Among 14 crystals of three elements, I am looking for one with a minimum direct gap of 1.1 eV, within 0.1 eV. I calculate the minimum direct gap one candidate at a time with PBEsol in GPAW.

Here are the known values of the volume per atom for the candidates, taken from earlier calculations.

```
candidate	volume per atom (Å³)
TiSiO4 (I-4m2)	10.13
LiAuI2 (R3m)	32.43
LaLuO3 (Pnma)	14.42
Cs2PdF6 (Fm-3m)	19.93
BaZnO2 (P3_121)	16.63
ZrCdF6 (R-3m)	9.82
CuBTe2 (I-42d)	21.03
CaMgCl4 (P4/mmm)	22.48
LaH2F (P6/mmm)	17.16
BeCd2S3 (P3m1)	20.98
Mg2PBr (R3m)	26.95
LiBiTe2 (R-3m)	28.46
SnSiO3 (R-3)	13.53
LuTaO4 (C2/c)	11.74
```

Among crystals of three elements, earlier results show that a larger volume per atom mostly goes with a smaller minimum direct gap. I let this guide which candidate to try.

I started with LiAuI2. Its minimum direct gap comes out as 0.6 eV. Since the result is too low, I moved to LiBiTe2, whose volume per atom is smaller at 28.46 Å³. The result is 1.0 eV. This is the crystal I was looking for, so the search ends after two runs.